AlInAs2 (P3m1) and the biaxial strain in the (11-20) plane needed for a target minimum direct gap

To find where the minimum direct gap of AlInAs2 (P3m1) comes to 1.27 eV, within 0.01 eV, we vary the biaxial strain in the (11-20) plane and calculate each setting with DD-RSH-CAM in VASP 6.6.1. All calculations start from crystal structures that HSE06 has already relaxed. Each candidate setting must come from this list: -3, -2, -1 and 0 %.

Starting at -3 %, we get 1.44 eV. The search starts at an extreme setting, and the value there is too high. That leaves only one direction to go. Setting -1 % comes next and yields 1.37 eV.

That step helped but fell short, and the next run goes further, to 0 %, yielding 1.27 eV. That is within the tolerance, so the search stops here.

For reference, the table gathers all of these runs in the order they happened.

| strain (%) | minimum direct gap (eV) |
|---|---|
| -3 | 1.44 |
| -1 | 1.37 |
| 0 | 1.27 |